Which of 10 crystals with the Heusler structure that contain molybdenum has a formation energy of 0.20 eV/atom, within 0.01 eV/atom? The formation energy is calculated with r2SCAN in the unnamed plane-wave code, one candidate at a time. The mean atomic mass of each candidate is already known and is listed below.

```
candidate  mean atomic mass (u)
TaWMo2                   139.17
Ti2NiMo                   62.59
Ti2CuMo                   63.81
Ta2InMo                  143.17
V2FeMo                    63.42
TiNbMo2                   83.17
TiTaMo2                  105.18
NbAlMo2                   77.95
ZrNbMo2                   94.01
AlNi2Mo                   60.08
```

Earlier results for crystals with the Heusler structure that contain molybdenum show that a higher mean atomic mass mostly comes with a higher formation energy. This trend guides the choice of candidates.

The calculation for TiNbMo2, chosen first, gives a formation energy of -0.08 eV/atom.

The result is too low. The next candidate, Ta2InMo, has a higher mean atomic mass (143.17 u) and gives 0.20 eV/atom.

This lies inside the tolerance, which identifies this crystal as the one sought.